# Search among films that contain indium for a target band gap

This report tracks a search among 11 films that contain indium for a band gap of 1.260 eV within 0.050 eV, using PBE in GPAW, one candidate per run.

For each candidate, the mean nearest-neighbour distance from earlier calculations is listed below.

```
candidate,crystal structure,film,mean nearest-neighbour distance (Å)
GaInSb2(11-20),R3m,6.8 Å,2.7306
Al2InAs3(11-20),P3m1,6.2 Å,2.4985
Ga2InAs3(11-20),P3m1,6.3 Å,2.5156
In2S3(0001),R-3c,6.0 Å,2.4725
LuInAu2(110),Heusler,7.4 Å,2.9771
In3AsP2(100),I-4m2,6.4 Å,2.5835
Al2Ga2InSb5(100),Imm2,4.5 Å,2.6614
In2TeS(100),Pmn2_1,4.3 Å,2.5921
YScInN3(010),Imm2,9.5 Å,2.2738
InTe(110),rock salt,15.6 Å,3.0771
YInAg(110),I4mm,7.4 Å,3.0029
```

The choice is guided by earlier results for films that contain indium: there, a larger mean nearest-neighbour distance mostly means a smaller band gap. We start with Ga2InAs3(11-20). Its band gap comes out as 0.450 eV. The result is below the target, so the next candidate has a smaller mean nearest-neighbour distance. YScInN3(010), at 2.2738 Å, gives 1.288 eV. This crystal is therefore the one looked for. Search complete after two runs.